Target: minimum direct gap of SiC (wurtzite) equal to 5.3 eV, within 0.1 eV. The biaxial strain in the (0001) plane needed is found from G0W0@PBE calculations in VASP. The crystal structures had been relaxed beforehand with PBEsol. The available settings are limited to -2, -1, 0, +1 and +2 %.

A first run at 0 % gives 5.0 eV. Below target. To learn the direction, -1 % is tried next: 5.1 eV. The last two runs, joined by a straight line, put the target near -3.0 %. At -2 %, the nearest available setting, 5.3 eV is obtained. This falls within the tolerance, so no further settings were tried.